Finding the share of Br replaced by Cl that gives Cd3Br4F2 (I4/mmm) a chosen volume per atom

At what share of Br replaced by Cl is the volume per atom of Cd3Br4F2 (I4/mmm) equal to 27.4 Å³, within 0.1 Å³? PBEsol calculations in the unnamed code give the answer. The available settings are 0, 25, 50, 75 and 100 %, and no others can be run.

First run: 0 %, result 29.5 Å³. Starting at the extreme setting left a value that is too high. Every remaining setting lies on one side. The next run uses 50 % and gives 28.1 Å³.

A straight line through the two latest runs points to about 75 %. The run at 75 %, closest to it, gives 27.4 Å³. Close enough to the target. Search finished after three runs.

The table below lists all runs in the order they were made.

```
share replaced (%)  volume per atom (Å³)
0                                   29.5
50                                  28.1
75                                  27.4
```